The aim here is to identify, among 11 point defects in crystals that contain molybdenum, a crystal whose change in volume per atom equals 1.358 % within 0.080 %. Candidates are calculated one after another with rev-vdW-DF2 in VASP. The distance to the site's neighbours of each candidate is known from earlier calculations and is listed below.

```
candidate,crystal structure,defect,mean distance to neighbours (Å)
MoSe2,R3m,"S-doped, cell of 36 atoms",2.413
Mo4Te5Se3,Pm,"Bi-doped, cell of 24 atoms",2.880
WMoTe2Se2,P3m1,"Bi-doped, +2.25% biaxial strain in the (0001) plane, cell of 24 atoms",2.920
WMoTe3S,P3m1,"V-doped, cell of 24 atoms",2.552
Mo2Se3S,P3m1,"Br-doped, cell of 24 atoms",2.651
NbMoTe4,P-6m2,"V-doped, cell of 24 atoms",2.701
Mo2TeSe2S,P3m1,25% Br,2.711
W2Mo2Te3S5,P3m1,"As-doped, cell of 36 atoms",2.585
W2Mo2Te3Se5,P3m1,"S-doped, cell of 36 atoms",2.436
PtMoTeSe3,P3m1,"I-doped, cell of 24 atoms",2.762
WMo3Te6Se2,P3m1,"S-doped, cell of 36 atoms",2.442
```

For point defects in crystals that contain molybdenum, earlier results suggest that a larger distance to the site's neighbours usually accompanies a larger change in volume per atom, and the candidates are chosen with this in mind.

1. The first candidate is I-doped PtMoTeSe3, for which the change in volume per atom comes out as -0.410 %.
2. Since the value falls short of the target, the next candidate should have a larger distance to the site's neighbours. The choice falls on Bi-doped WMoTe2Se2 (2.920 Å), which gives 1.399 %.

With this value, the crystal meets the target of 1.358 % and the search is complete after two runs.